## Films that contain oxygen with a given electron affinity

This entry searches 11 films that contain oxygen for an electron affinity of 2.13 eV within 0.09 eV. Each candidate is calculated in turn with HSE06 in the unnamed code. The crystal structures were relaxed beforehand with PBE.

Earlier calculations give the band gap of each candidate, listed below.

```
candidate,crystal structure,film,band gap (eV)
Mg2TiSnO6(0001),–,"9 Å, Sn at the surface",3.591
AlInO3(11-20),R3c,5.2 Å,2.894
PbSbClO2(100),Cmcm,5.7 Å,2.869
Zr3HfO8(001),Immm,6.9 Å,5.298
MgTiO3(0001),–,"9 Å, Ti at the surface",3.625
MgCd3O4(010),Cm,8.9 Å,2.216
TiO2(010),Pbca,4.6 Å,5.006
MgO(110),rock salt,9.0 Å,3.420
Sr2NiWO6(100),I4/m,11.2 Å,2.878
MgWO4(010),P2/c,5.8 Å,5.416
MgSnO3(11-20),R-3,8.0 Å,2.802
```

The candidates are films that contain oxygen. Earlier results for films that contain oxygen indicate that a larger band gap mostly comes with a smaller electron affinity, and this guides which candidate is tried. The first candidate is Sr2NiWO6(100), with an electron affinity of 3.41 eV. Too high: the search moves to a larger band gap, choosing MgTiO3(0001) (3.625 eV). The result is 1.53 eV. A straight line through the last two results puts the target at a band gap of about 3.387 eV. MgO(110) comes nearest among those left (3.420 eV) and gives 2.14 eV. With this result the crystal meets the target of 2.13 eV, after three runs in all.